## A crystal with a prescribed electron affinity from among films with (11-20) faces

Which of 14 films with (11-20) faces reaches an electron affinity of 3.282 eV, within 0.080 eV? To answer this, I computed the electron affinity of one candidate at a time with revPBE in GPAW. The structures used here had been relaxed with PBEsol in advance. The following table gives the previously calculated band gap for each candidate.

| candidate | crystal structure | film | band gap (eV) |
|---|---|---|---|
| GaCuSO(11-20) | P3m1 | 3.5 Å | 1.6 |
| Y2H2C(11-20) | P-3m1 | 3.6 Å | 0.9 |
| InBAsP(11-20) | P3m1 | 7.4 Å | 0.8 |
| YCuO2(11-20) | R-3m | 3.5 Å | 2.5 |
| Mg2ZnS3(11-20) | P-3m1 | 9.1 Å | 1.2 |
| Al2GaP3(11-20) | P3m1 | 5.8 Å | 0.4 |
| MgZnSe2(11-20) | – | 8 Å, Se at the surface | 2.6 |
| In2AsP(11-20) | P3m1 | 6.3 Å | 1.2 |
| Zn4SeS3(11-20) | P3m1 | 3.8 Å | 3.3 |
| VInC2(11-20) | R3m | 8.5 Å | 0.2 |
| Al2SbP(11-20) | P3m1 | 8.2 Å | 1.3 |
| Ga2InSbP2(11-20) | P3m1 | 4.1 Å | 1.7 |
| CdZnS2(11-20) | P3m1 | 3.9 Å | 2.9 |
| In3Sb2As(11-20) | P3m1 | 9.0 Å | 0.9 |

I chose candidates using a trend seen in earlier results for films with (11-20) faces: those with a larger band gap mostly have a smaller electron affinity. The first candidate was MgZnSe2(11-20), for which I obtained an electron affinity of 3.389 eV. The value exceeds the target. I therefore chose a candidate with a larger band gap, namely CdZnS2(11-20) (2.9 eV), and obtained 3.260 eV. This crystal is therefore the one I was looking for.